The lattice parameter a of 11 crystals with the half-Heusler structure is calculated one by one with PBEsol (Quantum ESPRESSO 7.5) until one reaches 5.487 Å within 0.040 Å. Listed below: candidates and mean atomic mass (known beforehand).

```
candidate  mean atomic mass (u)
TaIrGe                    148.6
CdHF                       44.1
AlNiCu                     49.7
HfInAu                    163.4
TaTlPt                    193.5
TiPtSi                     90.3
NbGaPt                    119.2
VOsSb                     121.0
MgPdSb                     84.2
HfNF                       70.5
CoNiSi                     48.6
```

Among crystals with the half-Heusler structure, those with a higher mean atomic mass have mostly had a larger lattice parameter a in earlier results, so the search uses mean atomic mass as a guide. TaIrGe first. Result 5.959 Å. Above target, so lower mean atomic mass next: TiPtSi, mean atomic mass 90.3 u, gives 5.837 Å. Too high, so the search moves to a lower mean atomic mass. AlNiCu, with 49.7 u, gives 5.494 Å. Accepted as the crystal looked for. Total: three runs.